## Finding a wanted density of states near the Fermi level among crystals that contain tungsten

The task is to find which of 11 crystals that contain tungsten has a density of states near the Fermi level of 0.39 states/eV per atom, within 0.04 states/eV per atom. The density of states near the Fermi level is calculated for one candidate at a time, with PBEsol in the unnamed plane-wave code.

The mean nearest-neighbour distance of every candidate is known from earlier calculations. It is listed below.

| candidate | mean nearest-neighbour distance (Å) |
|---|---|
| AgRu2W (Heusler) | 2.67 |
| TiTaW2 (Cmm2) | 2.72 |
| WTeO6 (P4/mmm) | 1.89 |
| WB (Cmcm) | 2.09 |
| W2Si3Ge (Amm2) | 2.61 |
| HfAl2W3C2 (P3m1) | 2.29 |
| TiW7 (P-4m2) | 2.58 |
| WMoSi2Ge2 (P4mm) | 2.62 |
| TiTaW (Imma) | 2.74 |
| Ti2VWSi4 (Pmm2) | 2.56 |
| Ti2TaW (Heusler) | 2.76 |

Among crystals that contain tungsten, a larger mean nearest-neighbour distance mostly goes with a higher density of states near the Fermi level. Earlier results show this. The choice of candidate follows from it. TiTaW2 is calculated first. Its density of states near the Fermi level is 1.11 states/eV per atom. The result is above the target. So a crystal with a smaller mean nearest-neighbour distance comes next: HfAl2W3C2, at 2.29 Å. It yields 0.39 states/eV per atom. It matches the target of 0.39 states/eV per atom. The search stops after two runs.